At which pressure does the density of Mg2Sn (antifluorite) reach 3.985 g/cm³, within 0.020 g/cm³? We answer this with calculations using r2SCAN in GPAW. Runs are available at 0, 1.5, 3, 4.5 and 6 GPa and at no other settings.

Our starting point is 0 GPa, which gives 3.602 g/cm³.

The result is too low, and pressure raises the density. Following that, we choose 3 GPa for the next run and obtain 3.814 g/cm³.

A straight line through the last two runs reaches the target at about 5.4 GPa. The nearest available setting is 6 GPa, which gives 3.997 g/cm³.

That is within the tolerance, and no further runs are needed.

To close this part, the following table gathers all the runs in the order they were carried out.

```
pressure (GPa)	density (g/cm³)
0	3.602
3	3.814
6	3.997
```